Target for NbN (WC type): volume per atom of 10.65 Å³, tolerance 0.01 Å³. The setting varied is biaxial strain in the (0001) plane. Calculations use LDA in the unnamed plane-wave code. The grid of settings is fixed at -0.5, 0, +0.5 and +1 %, so every run has to use one of these.

Run 1: 0 %, result 10.48 Å³.

Current result: too low. Because stretching a crystal usually gives it more volume, +0.5 % is the setting to try next. The run gives 10.57 Å³.

The last two runs put the target at about +0.94 % on a straight line. The closest setting, +1 %, gives 10.65 Å³.

Close enough to the target of 10.65 Å³. Search finished.